### Finding the biaxial strain in the (10-10) plane that gives ZnHgSe2 (P3m1) the wanted volume per atom

The question is simple to state: what biaxial strain in the (10-10) plane gives ZnHgSe2 (P3m1) a volume per atom of 26.44 Å³, to within 0.04 Å³? Calculations with TPSS in VASP provide the answer. For this question, I am limited to -1.6, -0.8, 0, +0.8 and +1.6 %.

I begin at 0 %, which gives 26.65 Å³.
My result is too high at this point. Since stretching a crystal usually gives it more volume, the next setting should be -0.8 %. It gives 26.46 Å³.
That is close enough to the target of 26.44 Å³, and I stop after two runs.